The aim was to find which of 11 films with (11-20) faces has an electron affinity of 3.3 eV to within 0.1 eV. Candidates were calculated one after another with VASP 6.6.1 at the HSE06 level. Prior to these calculations, all structures were relaxed at the PBEsol level. Below, the band gap known from earlier calculations is tabulated for each of the candidates.

| candidate | crystal structure | film | band gap (eV) |
|---|---|---|---|
| Mg5Si5Bi2As8(11-20) | – | 10 Å, Bi at the surface | 0.7 |
| CaCd2As2(11-20) | P-3m1 | 4.4 Å | 1.7 |
| HgTe(11-20) | wurtzite | 6.9 Å | 1.8 |
| Na2BiSbS4(11-20) | – | 8 Å, Sb at the surface | 2.4 |
| Al3GaSb4(11-20) | R3m | 8.7 Å | 1.3 |
| GeSnTeS(11-20) | R3m | 6.2 Å | 0.7 |
| MnCdTe2(11-20) | P3m1 | 6.8 Å | 2.1 |
| GaInAsP(11-20) | R3m | 6.1 Å | 0.9 |
| Mg2AsCl(11-20) | R3m | 6.5 Å | 1.3 |
| GaInSb2(11-20) | P3m1 | 8.9 Å | 1.5 |
| CaCdAsBr(11-20) | P-6m2 | 9.6 Å | 2.2 |

Earlier results for films with (11-20) faces show that those with a larger band gap mostly have a smaller electron affinity. This trend was used to guide the choice of candidates. The calculation for Mg2AsCl(11-20), chosen as the first candidate, yielded 3.7 eV. A crystal with a larger band gap was required, since the result was too high. For CaCd2As2(11-20), with 1.7 eV, the calculation yielded 3.3 eV. This crystal is therefore the one that was sought, and the search was ended.